The minimum direct gap of AlB3N4 (Imm2) depends on the pressure. We look for the pressure that gives 3.318 eV, within 0.008 eV. For this we run r2SCAN+D3(BJ) calculations in VASP. The calculations can be done only at 0, 1, 2 and 4 GPa.

The first run is at 0 GPa. It gives 3.359 eV.

The first run was made at an extreme setting. Its result was too high. That leaves only the settings on one side. The next choice is 1 GPa, which gives 3.321 eV.

The result agrees with 3.318 eV within the tolerance. The search ends after two runs.